There are 12 crystals that contain indium to choose from. The aim is a minimum direct gap of 2.20 eV, within 0.08 eV. Candidates are calculated one after the other with LDA in Quantum ESPRESSO 7.5. A prior relaxation with r2SCAN provided the crystal structures. We already know the mean atomic mass of all candidates. It is listed below.

```
candidate    structure  mean atomic mass (u)
Al2GaInP4          R3m                    45
GaIn3Te2Se2         C2                   103
Y5InN6            P2/m                    54
Sc3InO6             Cm                    35
AlIn3B2N6           Cm                    40
YSc6InN8          C2/m                    37
GaInO3             R3c                    47
LaMgInO4          I4mm                    49
AlIn5N6           P31m                    57
Ga3In2N5           R3m                    51
YSc4InN6            Cm                    39
Al3InN4             Cm                    31
```

The choice is guided by a trend. For crystals that contain indium, those with a higher mean atomic mass mostly show a smaller minimum direct gap.

1. A first calculation, for YSc6InN8, gives a minimum direct gap of 0.33 eV.
2. The value is too low. A lower mean atomic mass is called for, so Al3InN4 comes next (31 u). The result is 2.25 eV.

This is the crystal we were looking for.